# Finding the right share of Ba replaced by Sr for a target lattice parameter a in BaFeO3 (cubic perovskite)

Using PBEsol in the unnamed code, I looked for the share of Ba replaced by Sr at which the lattice parameter a of BaFeO3 (cubic perovskite) equals 3.8846 Å to within 0.0050 Å. The settings available to me were limited to 0, 33.3, 66.7 and 100 %.

I started at 100 % and got 3.7842 Å. Because I had started at an extreme setting and fallen short, there was only one direction left to go. I moved to 66.7 % and obtained 3.8196 Å. Drawing a straight line through the last two results, I expect the target near 6 %. I ran the closest available setting, 0 %, and got 3.8859 Å. That is close enough to the target of 3.8846 Å, so the search ends after three runs.